We look for the biaxial strain in the (100) plane that brings the band gap of BaSrHfTiO6 (Pmmm) to 2.28 eV, allowing a tolerance of 0.01 eV. The calculations use PBE+rVV10L in VASP 6.6.1. We take the structures as relaxed with PBEsol, a separate method from the one behind the tabulated values. Calculations are available only at -2, -1, 0, +1 and +2 %, so the answer has to be one of these settings.

Starting at 0 %, we find 2.37 eV. Too high so far. Since one run alone does not show which way to go, a second one follows at −2 %, yielding 2.42 eV. We moved away from the target, so we reverse and run at +2 %. The result is 2.25 eV. A straight line through the last two runs reaches the target at about +1.3 %. The nearest available setting is +1 %, which gives 2.32 eV. The target of 2.28 eV lies between the results for +1 % and +2 %, which are neighbouring settings, but neither result is within the tolerance. The closer of the two is +2 %, at 2.25 eV. A straight line between them would reach the target at about +1.6 %.

All of the calculations mentioned so far appear below, listed in the order in which they were run.

```
strain (%)  band gap (eV)
0                    2.37
−2                   2.42
2                    2.25
1                    2.32
```